The question considered is which strain along [100] under uniaxial stress brings the minimum direct gap of K2TaNbO6 (P4mm) to 2.335 eV, with a tolerance of 0.009 eV. It is answered by PBE calculations in VASP. The search is restricted to the computed settings, namely -1.5, -0.75, 0, +0.75 and +1.5 %.

The first run, at 0 %, gives 2.400 eV. The value is too high, and a single point does not indicate the direction of change. A second run at +1.5 % gives 2.317 eV.

As 0 % and +1.5 % give values on either side of the target, the next run is at +0.75 %, with a result of 2.361 eV. Between the adjacent settings +0.75 % and +1.5 % the result passes 2.335 eV, but neither setting gives a value within the tolerance. The best available is +1.5 %, which gives 2.317 eV. Interpolating linearly between the two suggests that the target would be reached near +1.19 %.